The task here is to find the biaxial strain in the (001) plane that brings the Fermi velocity of NaPd3 (I4/mmm) to 1.824 ×10⁵ m/s, with a tolerance of 0.020 ×10⁵ m/s. The answer comes from calculations with PBE using CP2K 2026.2. These calculations start from structures that had been relaxed with PBEsol, not with the method used for the values themselves. Calculations are available only at the following settings: 0, +1, +2 and +3 %.

At 0 %, the first calculation gives 2.184 ×10⁵ m/s.

Since the first run already sat at one end of the range of settings and its value was too high, the remaining candidates all lie on one side of it. Of these, +1 % comes next, and it gives 2.028 ×10⁵ m/s.

A straight line through the last two runs reaches the target at about +2.3 %. The nearest available setting is +2 %, which gives 1.905 ×10⁵ m/s.

A linear estimate from the last two runs puts the target at about +2.7 %. The nearest setting we can use is +3 %, and it gives 1.826 ×10⁵ m/s.

That is close enough to 1.824 ×10⁵ m/s, and the search stops after four runs.